Among 10 crystals that contain indium, we seek one with a Young's modulus of 41.41 GPa, allowing a deviation of 2.00 GPa. Each candidate is calculated separately with PET-MAD-S 1.6, using UPET.

The following table lists the candidates together with their mean nearest-neighbour distance, which earlier calculations had already provided.

```
candidate         structure  mean nearest-neighbour distance (Å)
Al3In            Cu3Au type                               2.9555
Al4InSb2P3               Cm                               2.4509
AlInBiAs               P3m1                               2.5815
AlGa2InSb4             P3m1                               2.6836
GaInSe2              P4/mmm                               2.8455
YScIn2N4               Pmmm                               2.3069
Al3Ga2In5Sb6As4          Pm                               2.6179
Al2In6Sb2As5P          Imm2                               2.5515
Al4In6SbAs8P             P1                               2.5268
Al3GaIn2P6             P31m                               2.3911
```

Since earlier results for crystals that contain indium show that those with a larger mean nearest-neighbour distance mostly have a lower Young's modulus, the mean nearest-neighbour distance served as a guide in choosing the next candidate.

For AlGa2InSb4, the first crystal tried, the result is 66.38 GPa. Since the value lies above the target, the search moves to a larger mean nearest-neighbour distance and takes GaInSe2 (2.8455 Å), which yields 61.17 GPa. That result is too high, so the next candidate is a crystal with a larger mean nearest-neighbour distance: Al3In, whose mean nearest-neighbour distance is 2.9555 Å. It gives 42.06 GPa. With this the search ended, since this crystal meets the target of 41.41 GPa, after three runs in total.